At which strain along [1-100] under uniaxial stress does NiPd (P-3m1) reach a volume per atom of 13.249 Å³, within 0.004 Å³? We answer that by running PET-OMat-S calculations in UPET 0.3.1. The runs are limited to -2.25, -1.5, -0.75 and 0 %, with nothing in between.

The first run, at 0 %, gives 13.279 Å³. So far the result is too high. The physics helps here: stretching a crystal usually gives it more volume. Following that, we pick -1.5 %, which comes out at 13.223 Å³. A linear estimate based on the last two runs says about -0.80 %. The nearest setting we have is -0.75 %, giving 13.250 Å³. This is close enough to 13.249 Å³, within the tolerance, so the search is done after three runs.